# Adjustment of strain along [001] under uniaxial stress to reach a prescribed uniaxial stress for TiWSi2 (Imm2)

For TiWSi2 (Imm2), the strain along [001] under uniaxial stress giving a uniaxial stress of -1.265 GPa within 0.200 GPa is located with PBEsol calculations in VASP. The settings available for runs are limited to -1, -0.5, +0.5 and +1 %.

Starting at -1 %, the result is -1.802 GPa.

It is known that more stretching needs more tensile stress. With the current value too low, +0.5 % was therefore chosen next, and 0.865 GPa was obtained.

A straight line through the last two runs reaches the target at about -0.70 %. The nearest available setting is -0.5 %, which gives -0.893 GPa.

No setting meets the target. The target of -1.265 GPa lies between the results for the neighbouring settings -1 % and -0.5 %, but neither result is within the tolerance. The closest is -0.5 %, with -0.893 GPa. A straight-line interpolation between the two reaches the target at about -0.70 %.

All runs described above are listed below in the order in which they were made.

```
strain (%),uniaxial stress (GPa)
-1,-1.802
0.5,0.865
-0.5,-0.893
```